The question is which of 8 films with (11-20) faces that contain oxygen has an ionisation energy of 5.0 eV, within 0.1 eV. I calculated the ionisation energy one candidate at a time with PBEsol in Quantum ESPRESSO. I collected the mean nearest-neighbour distance of the candidates from earlier calculations in this table:

```
candidate,crystal structure,film,mean nearest-neighbour distance (Å)
ScInO3(11-20),R3c,5.4 Å,2.025
PdAs2O6(11-20),P-31m,9.8 Å,1.848
LaOF(11-20),R-3m,8.0 Å,2.351
In2CO(11-20),P-6m2,3.9 Å,2.139
Al3GaO6(11-20),R-3,7.3 Å,1.811
CdGeO3(11-20),R-3c,5.3 Å,1.920
La2MgTiO6(11-20),R-3,8.4 Å,2.009
ScGaHgO4(11-20),R3m,6.7 Å,1.964
```

Earlier results for films with (11-20) faces that contain oxygen suggest that the ionisation energy is mostly lower when the mean nearest-neighbour distance is larger. That guided my choice.

The first run, on PdAs2O6(11-20), gives 6.6 eV. This is too high, so a crystal with a larger mean nearest-neighbour distance is next: In2CO(11-20), with 2.139 Å. It gives 4.8 eV. That is too low. The next candidate has a smaller mean nearest-neighbour distance. It is ScInO3(11-20), at 2.025 Å, and it gives 6.6 eV. I'm wrapping this up after three runs without finding a suitable crystal. The results and the search rule both put the mean nearest-neighbour distance I need between 2.025 Å and 2.139 Å, with 5.0 eV as the goal. Of the remaining candidates, none lies in that interval. The best I have is In2CO(11-20), which came out at 4.8 eV.